## Search over biaxial strain in the (110) plane for the target strain normal to the plane of HfTiPb2O6 (P4mm)

This entry tracks a search for the biaxial strain in the (110) plane that brings the strain normal to the plane of HfTiPb2O6 (P4mm) to 1.134 %, within 0.100 %, using PBEsol calculations in VASP. Bear in mind that we can only look at -1.6, -0.8, +0.8 and +1.6 %, since those are the settings for which runs can be done here.

At −0.8 %, the starting point, the result is 0.565 %.
The value so far is too low. Since a crystal that is stretched in a plane usually gets thinner across it, the next setting to try is −1.6 %, which gives 1.133 %.
The search is finished: the result lies within the tolerance, reached in two runs.